Take GaInAsP (Pmm2). We change its pressure until the band gap is 1.140 eV, within 0.008 eV. The calculations are B1WC, done in VASP. The atoms were not relaxed in these runs. That step had been done before, with HSE06. The catch is that runs exist for 0, 0.5, 1 and 2 GPa and for nothing in between.

The first run is at 0 GPa. It gives 1.105 eV.

At the extreme setting used first, the computed value is too low. The remaining settings lie on a single side, and 1 GPa is taken next. It gives 1.193 eV.

Use the last two points for a linear estimate. That gives about 0.40 GPa. The available setting nearest to it is 0.5 GPa, with 1.141 eV.

That result falls inside the tolerance. The search ends here, with three runs in total.